The aim is to find, among 9 crystals of space group Cm that contain oxygen, one with an effective electron mass of 0.451 mₑ to within 0.020 mₑ. Each candidate was calculated in turn with PBEsol in the unnamed plane-wave code. From earlier calculations, the candidates have the following band gaps:

\begin{tabular}{lr}
\hline
candidate & band gap (eV) \\
\hline
MgZn6CdO8 & 0.766 \\
Mg5SnO6 & 1.804 \\
NbAl2SbO8 & 2.939 \\
AlIn3O6 & 1.123 \\
NbIn2SbO8 & 1.882 \\
NbGa2SbO8 & 2.473 \\
ScAl2GaO6 & 3.827 \\
ZnSiO3 & 1.060 \\
Al2SiGeO7 & 3.670 \\
\hline
\end{tabular}

Among earlier results for crystals of space group Cm that contain oxygen, those with a larger band gap mostly have a larger effective electron mass, which guides the choice here.

The first candidate is ZnSiO3, with an effective electron mass of 0.312 mₑ.

Too low. A larger band gap should help, so NbIn2SbO8 (1.882 eV) comes next, giving 0.371 mₑ.

Linearly, the target should lie at a band gap of about 2.997 eV. The nearest remaining crystal is NbAl2SbO8 (2.939 eV), which gives 0.600 mₑ.

A straight line through the last two results puts the target at a band gap of about 2.251 eV. Of those left, NbGa2SbO8 comes nearest (2.473 eV), and it gives 0.439 mₑ.

So this is the one, and the search is complete after four runs.